# Candidates with a given maximum atomic spin moment from films that contain sodium

For 8 films that contain sodium, the question is which one has a maximum atomic spin moment of 4.86 μB, give or take 0.09 μB. The maximum atomic spin moment of each candidate is calculated in turn with PBE in the unnamed code.

From earlier calculations, the candidates have the following values of the mean nearest-neighbour distance.

```
candidate          crystal structure                    film  mean nearest-neighbour distance (Å)
Na5La3Sm2O10(110)                  –  8 Å, Sm at the surface                               2.2760
Na2FeCoF6(110)                  C2/m                   8.9 Å                               2.0406
Na2CoSnO4(010)                  C2/m                   7.9 Å                               2.0651
Na5La3Dy2O10(110)                  –  8 Å, Dy at the surface                               2.2535
NaCr2S4(110)                    P2/m                  11.9 Å                               2.3817
Na2CoRuO4(010)                  C2/m                   7.6 Å                               2.0405
NaFeO2(11-20)                   R-3m                   4.6 Å                               1.9915
NaLaNi2O4(010)                  Amm2                   3.6 Å                               1.9702
```

Earlier results for films that contain sodium show that those with a larger mean nearest-neighbour distance mostly have a larger maximum atomic spin moment. This guides the choice of candidates.

A first calculation for Na5La3Dy2O10(110) yields a maximum atomic spin moment of 4.76 μB. That is too low, so a crystal with a larger mean nearest-neighbour distance comes next: Na5La3Sm2O10(110), with 2.2760 Å. It gives 4.89 μB. The target of 4.86 μB is met by Na5La3Sm2O10(110), at 4.89 μB, and the search ends after two runs.